We search among 8 crystals with the zinc-blende structure for one with a band gap of 0.39 eV within 0.07 eV, computing one candidate after the other with RPBE in VASP 6.6.1.

Earlier calculations supply the volume per atom for all candidates. We list them in the table below.

```
candidate  volume per atom (Å³)
AlP                      21.234
NbN                      13.689
InAs                     30.633
MgO                      12.565
GaP                      21.379
GaSb                     31.058
InP                      27.220
GePb                     34.761
```

Earlier results for crystals with the zinc-blende structure show that those with a larger volume per atom mostly have a smaller band gap. We use this to guide the choice.

1. The search begins with MgO and obtains 3.46 eV.
2. The result exceeds the target. Next comes GaSb, whose volume per atom is larger at 31.058 Å³, and it yields 0.00 eV.
3. Fitting a straight line to the last two results places the target at a volume per atom of about 28.974 Å³. InAs, at 30.633 Å³, is the closest of those left, and its result is 0.00 eV.
4. Too low, so we turn to a smaller volume per atom and pick InP (27.220 Å³). The result is 0.41 eV.

The result satisfies the target 0.39 eV, so the search ends here. It takes four runs.